The task is to identify which of 10 crystals of space group I-4 has an elastic constant C12 of 41 GPa within 2 GPa. Candidates are calculated one after another with PET-OMat-S, using UPET.

For each candidate, the volume per atom has been obtained in earlier calculations. These values are collected in the table below.

| candidate | volume per atom (Å³) |
|---|---|
| MnCuAgSiTe4 | 29.3 |
| Zr5SiN8 | 13.7 |
| MgSi2GeAs4 | 24.2 |
| CdCuGe2P4 | 21.0 |
| SiGeS4 | 24.5 |
| NaLaW2Se8 | 28.8 |
| Ga5As4P | 23.2 |
| Al5AsP4 | 21.4 |
| LiFeAsO4 | 13.9 |
| ZnAg2SiSe4 | 24.9 |

Earlier results for crystals of space group I-4 show that those with a larger volume per atom mostly have a lower elastic constant C12. This was used to guide the choice of candidates. The calculation for Zr5SiN8, chosen as the first candidate, gives 132 GPa. Since the value is too high, the search moves to a larger volume per atom. For MnCuAgSiTe4, with 29.3 Å³, 40 GPa is obtained. The target is met by MnCuAgSiTe4, which gives 40 GPa. In total, two runs were required.